Using SCAN in GPAW 26.7.0, we look for the biaxial strain in the (001) plane at which the band gap of TaNbN2 (Imm2) equals 0.53 eV to within 0.01 eV. Before these calculations, the structures were relaxed with a different method, PBEsol. For this question the available settings are -3, -2, -1 and 0 %. Intermediate values cannot be run.

We start at 0 % and obtain 0.57 eV. Because the first run already sat at the end of the range and came out too high, every remaining setting lies on one side of it. We therefore continued with −2 % and obtained 0.43 eV. A linear estimate from the last two runs puts the target near −0.6 %. We run at −1 %, the closest setting available, and get 0.53 eV. That is close enough to the target of 0.53 eV, and the search stops after three runs.